Which of 9 films that contain indium has a surface energy of 1.2 J/m², within 0.1 J/m²? The surface energy is calculated for one candidate at a time with PBE in the unnamed code. Values of the mean nearest-neighbour distance, known from earlier calculations, are listed for all candidates below.

| candidate | crystal structure | film | mean nearest-neighbour distance (Å) |
|---|---|---|---|
| InGaZnO4(11-20) | R3m | 6.7 Å | 1.958 |
| In5AsN4(100) | Imm2 | 3.7 Å | 2.140 |
| GaInAsP(11-20) | R3m | 8.3 Å | 2.440 |
| Ta4InTe4Se4(001) | F-43m | 5.6 Å | 2.640 |
| TaInO4(001) | P2/c | 7.8 Å | 1.946 |
| Mn3Ga2InNi6(10-10) | P-3m1 | 7.2 Å | 2.436 |
| YScInN3(010) | Imm2 | 9.5 Å | 2.276 |
| ScInO3(11-20) | R3c | 5.5 Å | 2.043 |
| Cs6InAs3(010) | P2_1/m | 9.7 Å | 3.173 |

Earlier results for films that contain indium show that those with a larger mean nearest-neighbour distance mostly have a lower surface energy. This relation guides the choice of the next candidate.

1. The first result, for GaInAsP(11-20), is 0.6 J/m².
2. The result is too low, so a crystal with a smaller mean nearest-neighbour distance is taken next: TaInO4(001), with a mean nearest-neighbour distance of 1.946 Å. It gives 1.3 J/m².

This candidate satisfies the target within the tolerance, which completes the search after two runs.